Search over biaxial strain in the (001) plane for K2HfF6 (C2/c), target band gap 6.72 eV within 0.04 eV, using PBEsol in Quantum ESPRESSO. Settings other than -1, 0, +1 and +2 % cannot be run.

First run at -1 %: 6.57 eV. Value too low at the extreme setting of the first run. That leaves settings on one side only. Next: +1 %, giving 6.65 eV. By a linear estimate the target lies at about +2.7 %. Next run at +2 %, the nearest setting: 6.85 eV. No setting meets the target. The target of 6.72 eV lies between the results for +1 % and +2 %, but neither is within tolerance. Closest is +1 %, with 6.65 eV. A straight line between the two results reaches the target at about +1.3 %.

The runs described above are listed below in the order they were made.

| strain (%) | band gap (eV) |
|---|---|
| -1 | 6.57 |
| 1 | 6.65 |
| 2 | 6.85 |